At which share of S replaced by Se does the volume per atom of Na2S3 (Cmc2_1) reach 22.948 Å³, within 0.080 Å³? Calculations with PET-OMat-S+D3(BJ) in UPET 0.3.1 answer this. Settings other than 0, 16.7, 66.7, 83.3 and 100 % are not available.

First run: 0 %, with 20.216 Å³. The first run used an extreme setting and gave a value that is too low, which leaves settings on one side only. The next is 16.7 %, giving 20.629 Å³.

The change went the right way but not far enough. At 66.7 %, further on, the result is 22.753 Å³. Not far enough yet. Continuing to 83.3 % gives 23.161 Å³. No setting meets the tolerance. The target 22.948 Å³ lies between the results for 66.7 % and 83.3 %, but neither is close enough. The nearest is 66.7 %, with 22.753 Å³. Linear interpolation reaches the target at about 75 %.